The question is which of 16 crystals that contain hafnium has a formation energy of -2.8877 eV/atom, within 0.1000 eV/atom. I calculated candidates one at a time using PBEsol in SIESTA 5.4.2. For each candidate, the mean nearest-neighbour distance from earlier calculations is as follows.

| candidate | structure | mean nearest-neighbour distance (Å) |
|---|---|---|
| Zr2HfN3 | Immm | 2.253 |
| HfSnO4 | Cmmm | 2.080 |
| HfTiO2 | P-6 | 2.081 |
| ZrHf2SnO8 | Pmmm | 2.082 |
| Hf2TiNbO8 | P2 | 1.995 |
| ZrHf6C7 | R-3m | 2.309 |
| HfNi2Si2 | I4/mmm | 2.367 |
| HfN | rock salt | 2.253 |
| HfGaNi2As | I4mm | 2.431 |
| HfNb2VO8 | Pmmm | 2.015 |
| Hf2Ta3C5 | R-3m | 2.241 |
| Hf4CN3 | Pm-3m | 2.264 |
| Na2HfCoO4 | C2/m | 2.156 |
| HfNbAs4 | Cm | 2.636 |
| ZrHf2TiN4 | P2/m | 2.219 |
| HfWN2 | P-6 | 2.086 |

For crystals that contain hafnium, earlier results point to a pattern: a larger mean nearest-neighbour distance usually comes with a higher formation energy. That is what I went by here.

The search starts at HfWN2, whose formation energy is -1.4236 eV/atom.

Too high. I moved to Hf2TiNbO8, whose mean nearest-neighbour distance is smaller at 1.995 Å, and got -3.2612 eV/atom.

Linear estimate: mean nearest-neighbour distance of about 2.013 Å. Nearest candidate left: HfNb2VO8 (2.015 Å), result -2.8675 eV/atom.

This crystal is the match, and the search is finished after three runs.